To find the share of Lu replaced by Y at which LuNiSb (half-Heusler) attains a volume per atom of 19.43 Å³, within 0.04 Å³, we performed a series of LDA calculations with GPAW 26.7.0. Since runs are possible only at 0, 25, 50, 75 and 100 %, the answer is restricted to these values.

Starting at 0 %, we obtain 18.97 Å³. The opening run used an extreme setting and fell short of the target. This left settings on only one side to test, so 50 % was tried next and yielded 19.42 Å³. This value lies within the tolerance, so the search was complete after two runs.